The question is at which pressure the lattice parameter b of Hf2Pb2N3F3 (Pmmm) reaches 4.1481 Å. A tolerance of 0.0060 Å is allowed. Calculations with PBE in SIESTA 5.4.2 answer it. Only the following settings can be computed: 0, 4, 8, 12 and 16 GPa.

A run at 0 GPa comes first. It returns 4.2381 Å. The value so far is too high. We know that pressure usually shortens the lattice parameters. The next setting is therefore 8 GPa. It gives 4.1761 Å. A linear estimate puts the target at about 11.6 GPa. The closest setting we can use is 12 GPa. This yields 4.1493 Å. This matches the target of 4.1481 Å within the tolerance. The search ends after three runs.